## Target band gap among crystals of space group C222 that contain phosphorus

Among 9 crystals of space group C222 that contain phosphorus, we search for one with a band gap of 0.9 eV, within 0.1 eV. Candidates are calculated one at a time with PBE in GPAW 26.7.0.

For all candidates, the mean atomic mass is known beforehand:

```
candidate      mean atomic mass (u)
AlGa2In3As4P2                  72.7
In6P5N                         71.5
Ga3In3As4P2                    76.3
Al3In3As4P2                    65.6
Al6Sb4AsP                      62.9
Al3As2P                        43.6
AlGaIn4As2P4                   69.1
In2SbP                         95.6
Al6P5N                         27.6
```

In crystals of space group C222 that contain phosphorus, earlier results link a higher mean atomic mass mostly to a smaller band gap. This trend guides which candidate comes next. The search begins with AlGaIn4As2P4, at 0.5 eV. The value is below the target. A candidate with a lower mean atomic mass, Al6Sb4AsP at 62.9 u, gives 0.9 eV. The result is within tolerance, and the search ends with this crystal after two runs.